**Which pressure gives Ni2SeS (P-6m2) the wanted minimum optical phonon frequency**

This exercise finds the pressure giving Ni2SeS (P-6m2) a minimum optical phonon frequency of 105 cm⁻¹, within 1 cm⁻¹. All runs are PET-MAD-S 1.6 calculations in UPET 0.3.1. Only the settings 0, 1.5, 3 and 4.5 GPa are available for runs.

We start at 4.5 GPa and obtain 108 cm⁻¹. The first result, taken at an end of the range, was too high. This leaves only one direction open. Running with 3 GPa gives 105 cm⁻¹. The result lies within the tolerance, and the target of 105 cm⁻¹ is met after two runs.